## A search through crystals that contain arsenic for a specific minimum direct gap

Out of 16 crystals that contain arsenic, the goal is one with a minimum direct gap of 0.634 eV, within 0.100 eV. Candidates are calculated one after another with HSE06@PBE in GPAW 26.7.0. The crystal structures were relaxed beforehand with PBEsol, not with the method used for these values.

The mean atomic mass is already known for every candidate, as listed below.

\begin{tabular}{lr}
\hline
candidate & mean atomic mass (u) \\
\hline
Ga2InAsP2 (I-4m2) & 65 \\
YAs3O8 (Cm) & 37 \\
Y2AsPS8 (I-4m2) & 45 \\
AlB2As3 (I-4m2) & 46 \\
Al8AsP7 (R3) & 32 \\
La2TaAsO8 (Cm) & 55 \\
Li4AsH (I4\_1/a) & 17 \\
LaZnAgAs2 (P3m1) & 92 \\
GaIn3As2P2 (Cm) & 78 \\
B3SbAsP (P3m1) & 43 \\
AlAs (wurtzite) & 51 \\
Sr4As2O (I4/mmm) & 74 \\
Al5AsP4 (I-4) & 33 \\
Al5AsP4 (Imm2) & 33 \\
AlGa2InAs4 (Pm) & 73 \\
Li6AsClO5 (F-43m) & 18 \\
\hline
\end{tabular}

A rule of thumb from earlier work on crystals that contain arsenic: where the mean atomic mass is higher, the minimum direct gap is mostly smaller. This guides the choice here.

For Ga2InAsP2, the first one tried, the minimum direct gap is 1.561 eV. The result is above the target, so I moved to a crystal with a higher mean atomic mass, namely GaIn3As2P2 (78 u). That gives 0.873 eV. That is too high, so the next candidate should have a higher mean atomic mass: LaZnAgAs2, with 92 u. It gives 0.671 eV. LaZnAgAs2 meets the target with 0.671 eV, after three runs.